Among 14 crystals that contain aluminium, one with a formation energy of -0.489 eV/atom, within 0.090 eV/atom, is sought. Candidates are calculated one at a time with PBEsol in VASP 6.6.1. The mean atomic mass of each candidate is already known:

```
candidate           mean atomic mass (u)
DyAlO3 (R-3c)                      47.50
AlCoCu2 (P3m1)                     53.25
V2AlGaO6 (R3)                      29.46
Ga3AlN4 (P-43m)                    36.52
AlGa3Sb3As (R3m)                   84.54
HfAl8Co4 (I4/mmm)                  48.47
InAlN2 (R3m)                       42.45
Al3GaS6 (R3)                       34.30
LiAl3Ag2Te6 (P31m)                 89.10
Al5GaAs5P (Cm)                     50.85
Al3Cu4 (I4/mmm)                    47.88
AlGa7Au4 (Amm2)                   108.58
Al2GaPN4 (I-42m)                   26.34
Al4FeHgS8 (F-43m)                  44.35
```

The choice is guided by earlier results for crystals that contain aluminium: where the mean atomic mass is higher, the formation energy is mostly higher as well. The search starts with AlCoCu2, whose formation energy comes out as -0.018 eV/atom. This is too high, so a crystal with a lower mean atomic mass comes next: InAlN2, with 42.45 u. It gives -0.654 eV/atom. A straight line through the last two points calls for a mean atomic mass of about 45.25 u. Al4FeHgS8, whose mean atomic mass is 44.35 u, comes nearest and gives -0.861 eV/atom. The result for Al4FeHgS8 goes the wrong way, showing that mean atomic mass is not all that counts. The search continues. Since the value is too low, the search moves to a higher mean atomic mass: Al5GaAs5P (50.85 u), giving -0.434 eV/atom. This crystal meets the target -0.489 eV/atom within the tolerance and ends the search after four runs.